A search over the biaxial strain in the (0001) plane for a target density in Pt6Si2Ge (P-6)

Here I looked for the biaxial strain in the (0001) plane that gives Pt6Si2Ge (P-6) a density of 16.440 g/cm³, allowing a deviation of 0.020 g/cm³. All runs used PBEsol in VASP. One thing to be aware of is that the setting cannot be varied freely. Runs are possible at -1.5, 0, +1.5 and +3 % and at no other values.

A first run at 0 % gives 16.386 g/cm³. The current result is too low, and stretching a crystal usually lowers its density. Putting those two together, the next setting to try was -1.5 %. It gave 16.483 g/cm³. Neither -1.5 % nor 0 % gives a value within the tolerance, although the target of 16.440 g/cm³ lies between their results and they are adjacent settings. The closest is -1.5 %, with 16.483 g/cm³. A linear estimate places the target at about -0.8 %.